Worked exercise: using PBE in VASP, determine the biaxial strain in the (001) plane for which the strain normal to the plane of AlIn7N8 (Pm) equals 0.66 % to within 0.07 %. It should be borne in mind that the computations are limited to -1, -0.5, +0.5 and +1 %.

A first calculation at +1 % yields -0.70 %. It is known that a crystal that is stretched in a plane usually gets thinner across it. With the present result too low, that points us towards -0.5 %, and the calculation there gives 0.35 %. A linear estimate from the last two runs puts the target at roughly -0.94 %. The nearest setting we can use is -1 %, and there the result is 0.69 %. This lies within the tolerance, so we are finished after three runs.

The runs described above are listed in the table below, in the order in which they were carried out.

| strain (%) | normal strain (%) |
|---|---|
| 1 | -0.70 |
| -0.5 | 0.35 |
| -1 | 0.69 |